The target is a strain normal to the plane of −0.7 % for Si6Ge9Sn (P3m1), within 0.1 %, and the variable to adjust is the biaxial strain in the (0001) plane. Each run was a calculation with PBE in GPAW 26.7.0. It should be said that runs could only be carried out at -2.4, -1.2, +1.2 and +2.4 %, and no intermediate settings were considered.

A first run was made at −1.2 %, and the result is 0.6 %. It is known that a crystal that is stretched in a plane usually gets thinner across it. As the result up to this point was too high, this pointed towards +1.2 %, which gave −0.4 %. A linear estimate from the last two runs puts the target at roughly +1.9 %, so the next run was at +2.4 %, the closest setting available. It gives −0.7 %. This is within the tolerance, so the search ended here.